Calculations with MACE 0.3.16 at the MACE-MPA-0+D3(BJ) level are applied to 11 crystals of space group R3m, one at a time, to find a crystal whose bulk modulus is 68.7 GPa within 6.0 GPa.

Earlier calculations provide the formation energy for every candidate, as summarised below.

\begin{tabular}{lr}
\hline
candidate & formation energy (eV/atom) \\
\hline
Li2Mg2CO & -0.808 \\
Ga2In3As3P2 & -0.211 \\
MgScGaO4 & -2.910 \\
YSc3AlN5 & -1.836 \\
GaInTe2 & -0.306 \\
Zn2Be3Cd2Se7 & -0.603 \\
In4Se3S & -0.524 \\
MgAlGa3CdO8 & -2.299 \\
Al2TeSe & -0.454 \\
Ti2Pt2SiGe & -0.887 \\
NiIBr & -0.509 \\
\hline
\end{tabular}

The choice of candidates was guided by earlier results for crystals of space group R3m, in which a higher formation energy is mostly accompanied by a lower bulk modulus.

The search starts with In4Se3S, for which the calculation gives 29.5 GPa.

Since the target is undershot, the next candidate is Ti2Pt2SiGe, whose formation energy is lower at -0.887 eV/atom, and it returns 185.3 GPa.

Joining the last two results by a straight line suggests a formation energy near -0.615 eV/atom. The nearest remaining candidate is Zn2Be3Cd2Se7, with -0.603 eV/atom, for which the result is 64.6 GPa.

The crystal thus satisfies the requirement, and the search concluded after three runs.